## Determination of the pressure at which Sr2TiSnO6 (P4/mmm) attains a target mean nearest-neighbour distance

The aim was to find the pressure for which the mean nearest-neighbour distance of Sr2TiSnO6 (P4/mmm) equals 2.142 Å to within 0.002 Å. To this end, PBE calculations were run with ABINIT. Calculations can be performed only at the following settings: 0, 2, 4 and 8 GPa.

The starting point was 0 GPa, for which 2.151 Å was found. A value that is too high has been obtained up to this point. Since pressure usually brings the atoms closer together, the setting 2 GPa is selected next, and the result is 2.143 Å. This lies within the tolerance, and the search is ended.